To find which of 8 crystals of two elements reaches a Fermi velocity of 7.7 ×10⁵ m/s within 0.4 ×10⁵ m/s, the candidates are calculated in turn with r2SCAN in VASP. For each candidate, the mean nearest-neighbour distance is already known from previous calculations and is listed below.

\begin{tabular}{lr}
\hline
candidate & mean nearest-neighbour distance (Å) \\
\hline
NbAl2 (P6/mmm) & 2.66 \\
ZrSi (rock salt) & 2.70 \\
ZrNi3 (Cu3Au type) & 2.63 \\
NaHg (R-3m) & 3.18 \\
PtSi (CsCl type) & 2.65 \\
MgAu2 (I4/mmm) & 2.82 \\
AlOs3 (Fm-3m) & 2.64 \\
LiBi (P4/mmm) & 3.17 \\
\hline
\end{tabular}

For crystals of two elements, earlier results indicate that the Fermi velocity is mostly higher where the mean nearest-neighbour distance is larger. The search uses this to decide which candidate to try. The first candidate is MgAu2, with a calculated Fermi velocity of 11.5 ×10⁵ m/s. Because the value is too high, the search turns to ZrNi3, which has a smaller mean nearest-neighbour distance (2.63 Å). The calculation gives 1.2 ×10⁵ m/s. From the last two points, a straight line predicts a mean nearest-neighbour distance of roughly 2.75 Å. The nearest remaining crystal is ZrSi, with 2.70 Å. It yields 4.7 ×10⁵ m/s. The search over three runs did not find the crystal it was looking for. Based on the guiding rule and the values obtained, its mean nearest-neighbour distance should lie between 2.70 Å and 2.82 Å. No untried candidate falls in this window. The value closest to the aim was 4.7 ×10⁵ m/s, for ZrSi.